To identify the biaxial strain in the (0001) plane giving an in-plane stress of -6.0 GPa (tolerance 0.6 GPa) for AlIn3O6 (R3), we performed PET-OMat-S calculations in UPET at several settings. Runs are available at -1.6, -0.8, +0.8 and +1.6 % and at no other settings.

At +1.6 %, the calculated value is 5.3 GPa. Given that more stretching needs more tensile stress, and that the value found so far is too high, the search continues at +0.8 %. The result there is 2.7 GPa. The last two values, joined by a straight line, point to about -1.88 %. Since -1.6 % is the closest available setting, it was used next and gives -5.7 GPa. With the target of -6.0 GPa now matched within the tolerance, the search ends after three runs.